# Finding the strain along [100] under uniaxial stress that gives WMo3O12 (Pm) a wanted band gap

Using rev-vdW-DF2 in Quantum ESPRESSO 7.5, the band gap of WMo3O12 (Pm) is calculated at several values of the strain along [100] under uniaxial stress until it comes to 0.800 eV, within 0.050 eV. Possible runs are restricted to the settings -2.4, -1.2, 0, +1.2 and +2.4 %.

The first run, at 0 %, gives 1.351 eV. The result lies above the target. To find the direction, a second point is calculated at -2.4 %. It gives 0.785 eV. With this, the target 0.800 eV is met within the tolerance. The search is complete. Exactly 0.800 eV would correspond to about -2.34 %, interpolated between the runs.